This search looks for the pressure at which the density of Ga3AsN2 (R3) equals 6.107 g/cm³, with a tolerance of 0.010 g/cm³. The calculations are done with PBEsol in VASP. Calculations are available only at 0, 1.5, 3 and 4.5 GPa.

The first run, at 0 GPa, gives 5.897 g/cm³. So far the result is too low. It is known that pressure raises the density. The search therefore moves to 1.5 GPa, which gives 5.971 g/cm³.

By a linear estimate from the two most recent runs, the target lies at about 4.3 GPa. At 4.5 GPa, the nearest available setting, the result is 6.111 g/cm³. This meets the tolerance. The search is complete.

For reference, the runs are tabulated below in the sequence in which they were carried out.

| pressure (GPa) | density (g/cm³) |
|---|---|
| 0 | 5.897 |
| 1.5 | 5.971 |
| 4.5 | 6.111 |